The task is to find the pressure at which SeBr (Aea2) has a band gap of 0.652 eV, to within 0.003 eV. The calculations use LDA in GPAW 26.7.0. The structures used here had already been relaxed with another method, rev-vdW-DF2. We can only run the calculation at the following settings: 0, 2, 4, 6 and 8 GPa.

The starting run at 6 GPa comes out at 0.296 eV. We are below the target and need a second point to find the direction. At 4 GPa the result is 0.653 eV. This matches the target of 0.652 eV within the tolerance, so the search stops after two runs. By interpolation, the setting for exactly 0.652 eV is about 4.01 GPa.